## Searching sheets that contain copper for a set energy above the bulk

Of 10 sheets that contain copper, we looked for one with an energy above the bulk of 0.355 J/m² to within 0.010 J/m², calculating the energy above the bulk with PET-OMat-S+D3(BJ) in UPET for one candidate at a time. Values of layer spacing for all candidates were already available from earlier calculations:

```
candidate,form,layer spacing (Å)
GaCuI4,2 layers,6.51
GaCuBr4,3 layers,6.09
Cu2SO4,3 layers,3.64
Al2Cu2Bi2S3Cl8,2 layers,11.58
CuAgI2,2 layers,6.17
CuCl,3 layers,5.61
InCuTe2,2 layers,5.87
CuTe2Cl,3 layers,5.34
Cu2WSe2S2,2 layers,5.16
InCuP2Se6,2 layers,6.42
```

For sheets that contain copper, a larger layer spacing had mostly come with a lower energy above the bulk in earlier results, so the search followed that trend. The first candidate was GaCuI4, with an energy above the bulk of 0.304 J/m². To bring the value up, we picked CuCl, with a smaller layer spacing of 5.61 Å, and obtained 0.349 J/m². This was the crystal the search had been looking for, found after two runs.